**Setting the volume per atom of GaAlN2 (P3m1) by varying the strain along [0001] under uniaxial stress**

We ask at which strain along [0001] under uniaxial stress the volume per atom of GaAlN2 (P3m1) reaches 11.10 Å³, within 0.01 Å³. We answer this with MS2 calculations in GPAW 26.7.0. Calculations are available only at -1, 0, +1 and +2 %.

Our first run uses 0 % and returns 11.16 Å³. The current result is too high. It is known that stretching a crystal usually gives it more volume. This points to -1 %, which yields 11.10 Å³. It matches 11.10 Å³ within the tolerance. The search ends after two runs.